Strain along [110] under uniaxial stress as a means of setting the transverse strain of SrHfO3 (P4/mbm)

Using the chgnet package and CHGNet 0.3.0+D3(BJ), a series of runs was performed on SrHfO3 (P4/mbm) to locate the strain along [110] under uniaxial stress at which its transverse strain equals −0.14 % within 0.03 %. Only the following settings can be computed: -1.5, -0.75, +0.75 and +1.5 %.

The value obtained at −1.5 %, the starting point, is 0.27 %. The result up to this point is too high. Given that a crystal that is stretched in one direction usually shrinks across it, the setting −0.75 % is taken next, and it gives 0.14 %.

A straight line through the last two runs reaches the target at about +0.87 %. The nearest available setting, +0.75 %, gives −0.13 %. The result is within the tolerance, so no further runs are needed. The search required three runs in total.